The ionisation energy of films that contain tantalum: selection of a crystal with the wanted value

The ionisation energy is calculated with PBE in Quantum ESPRESSO for one candidate at a time, until one of 13 films that contain tantalum gives 6.076 eV within 0.100 eV.

From previous calculations, the band gap is available for each candidate. These values are given below.

| candidate | crystal structure | film | band gap (eV) |
|---|---|---|---|
| TaAlO4(110) | I4_1md | 9.2 Å | 3.074 |
| TaSi2BiO8(100) | I-4m2 | 10.3 Å | 2.407 |
| LiTaO3(11-20) | R-3 | 10.5 Å | 4.110 |
| MgTa2O6(100) | P4_2/mnm | 9.5 Å | 3.303 |
| YTaO4(010) | P2/c | 11.1 Å | 4.143 |
| Li2TaNbO6(11-20) | R-3 | 5.2 Å | 3.641 |
| TaInS2O2(100) | Cmmm | 6.8 Å | 0.813 |
| LaTaN2F2(110) | Cmc2_1 | 3.7 Å | 2.588 |
| Ba2ScTaS6(11-20) | R-3 | 14.1 Å | 1.001 |
| TaSiC2(11-20) | P6_3mc | 6.4 Å | 0.153 |
| NaTaO3(001) | Pnma | 8.3 Å | 2.344 |
| TaNbO5(010) | Cm | 5.8 Å | 2.514 |
| Li2TaSbO6(11-20) | R-3 | 5.2 Å | 2.537 |

Earlier results for films that contain tantalum show that those with a larger band gap mostly have a higher ionisation energy. This is used to guide the choice of candidates.

Ba2ScTaS6(11-20) is calculated first, giving 5.911 eV. This is too low, so a crystal with a larger band gap is taken next: NaTaO3(001), with 2.344 eV. It gives 6.106 eV. The crystal sought is thus identified after two runs.